To locate the pressure giving a mean nearest-neighbour distance of 2.495 Å (within 0.002 Å) for Pd6Si2Ge (P-6), a series of PBE calculations was run in CP2K. The grid of settings comprised 0, 3, 6 and 9 GPa only.

Starting at 0 GPa, we obtained 2.507 Å. The run so far had given a value that was too high. The next setting, 3 GPa, was taken on the side indicated because pressure usually brings the atoms closer together. It yielded 2.495 Å. With this result inside the tolerance, the search ended.